To find the pressure at which CuAg2Sn (Pmm2) has a lattice parameter c of 4.978 Å (within 0.010 Å), I did a series of PBE runs with SIESTA 5.4.2. The calculations can only be run at 0, 5, 10, 15 and 20 GPa.

Starting at 15 GPa, I obtained 4.872 Å. Because pressure usually shortens the lattice parameters, a value that is too low tells you which side of the range to search. I therefore went to 5 GPa and got 4.984 Å.

That falls within the tolerance, so no further runs were needed. Exactly 4.978 Å would, by interpolation between the runs, correspond to about 5.54 GPa.